This search seeks the strain along [100] under uniaxial stress for which Sc3InN4 (P2_1/m) has a volume per atom of 11.934 Å³, with a tolerance of 0.010 Å³. Each run is a PBE calculation performed in Quantum ESPRESSO. Within this study, a crystal can be evaluated at -1.5, -0.75, 0, +0.75 and +1.5 % only.

Starting at 0 %, one obtains 11.862 Å³. So far the value is too low. It is known that stretching a crystal usually gives it more volume. The search therefore moves to +0.75 %, and the result is 11.913 Å³. Although the change was in the right direction, the target was not reached. Continuing to +1.5 % yields 11.965 Å³. The settings +0.75 % and +1.5 % are neighbours, and the target of 11.934 Å³ lies between their results, but neither result is within the tolerance. The closer of the two is +0.75 %, with 11.913 Å³. A linear interpolation between them reaches the target at about +1.05 %.